Search over the biaxial strain in the (110) plane for a specified mean nearest-neighbour distance in TaRuPb2O6 (P4/mmm)

At what biaxial strain in the (110) plane does the mean nearest-neighbour distance of TaRuPb2O6 (P4/mmm) reach 2.124 Å, to within 0.001 Å? This is answered with a series of r2SCAN calculations in GPAW. The permitted settings are fixed at -2, -1, 0, +1 and +2 %, and no other values can be requested.

At -1 %, the initial run yields 2.118 Å. Because stretching a crystal usually moves its atoms apart and the current value is too low, the workflow selects 0 % as the next setting. It returns 2.124 Å. As this falls within the tolerance, the search is complete after two runs.